A target formation energy among crystals that contain tin

This search asks which of 14 crystals that contain tin has a formation energy of -0.239 eV/atom, within 0.040 eV/atom. We calculate the formation energy with PBE+D3(BJ) in GPAW, one candidate at a time.

From earlier calculations, the volume per atom of every candidate is known:

```json
[
  {"candidate": "Sn5Te4Se5S (P3m1)", "volume per atom (Å³)": 26.9},
  {"candidate": "Sn2Te3Se (P3m1)", "volume per atom (Å³)": 29.2},
  {"candidate": "HfSnS4 (P3m1)", "volume per atom (Å³)": 22.3},
  {"candidate": "WSnS4 (Pmma)", "volume per atom (Å³)": 19.9},
  {"candidate": "ZrGe2SnSe8 (Pmm2)", "volume per atom (Å³)": 23.9},
  {"candidate": "VSnSe4 (P-3m1)", "volume per atom (Å³)": 22.3},
  {"candidate": "Sn3SeS5 (P3m1)", "volume per atom (Å³)": 22.9},
  {"candidate": "HfVSnTe6 (P3m1)", "volume per atom (Å³)": 27.8},
  {"candidate": "TiSnSe2S2 (Pm)", "volume per atom (Å³)": 22.2},
  {"candidate": "Mo3SnS8 (P-6m2)", "volume per atom (Å³)": 18.3},
  {"candidate": "SnPbO2 (P4mm)", "volume per atom (Å³)": 18.5},
  {"candidate": "HfNbSn2S8 (Cm)", "volume per atom (Å³)": 21.7},
  {"candidate": "HfSnTeSe3 (Cm)", "volume per atom (Å³)": 26.7},
  {"candidate": "MoSnTeO8 (P3m1)", "volume per atom (Å³)": 16.3}
]
```

Among crystals that contain tin, a larger volume per atom mostly goes with a higher formation energy, according to earlier results. The search uses this to pick candidates. The search begins with MoSnTeO8, which gives -1.370 eV/atom. Since the value is too low, we move to a larger volume per atom and calculate Sn5Te4Se5S (26.9 Å³), which yields -0.250 eV/atom. This is the crystal the search looks for, so the search stops.